# Crystals that contain silicon screened for a target effective electron mass

A crystal with an effective electron mass of 0.384 mₑ (tolerance 0.020 mₑ) is sought among 13 crystals that contain silicon. Each candidate is calculated in turn, using PBE+D3(BJ) in CP2K. Earlier calculations give the band gap of all candidates. They are collected in the following table.

```json
[
  {"candidate": "CdCu2SiSe4 (I-4)", "band gap (eV)": 0.377},
  {"candidate": "Si2GeO6 (C222)", "band gap (eV)": 4.475},
  {"candidate": "Si4GeSnC2 (Pm)", "band gap (eV)": 0.315},
  {"candidate": "Zn2SiSnN4 (Pc)", "band gap (eV)": 1.627},
  {"candidate": "MgZn3Si4N8 (P1)", "band gap (eV)": 3.428},
  {"candidate": "SiGeSn2O8 (Cmm2)", "band gap (eV)": 1.005},
  {"candidate": "SnSiO4 (C2)", "band gap (eV)": 2.462},
  {"candidate": "Si2GeSnO8 (P1)", "band gap (eV)": 3.207},
  {"candidate": "Zn4SiGeSn2N8 (P1)", "band gap (eV)": 1.307},
  {"candidate": "SiGeO4 (C2)", "band gap (eV)": 4.066},
  {"candidate": "Si5SnC6 (P31m)", "band gap (eV)": 2.510},
  {"candidate": "SiO2 (P6_3/mmc)", "band gap (eV)": 6.716},
  {"candidate": "ZnSiO3 (Cm)", "band gap (eV)": 0.983}
]
```

Earlier results for crystals that contain silicon show that those with a larger band gap mostly have a larger effective electron mass. This trend, which holds for crystals that contain silicon, was used to guide the choice.

CdCu2SiSe4 is calculated first: 0.061 mₑ. Below target, hence a candidate with a larger band gap: Si5SnC6 (band gap 2.510 eV) gives 0.376 mₑ. This matches the target within the tolerance, and the search ends with this crystal.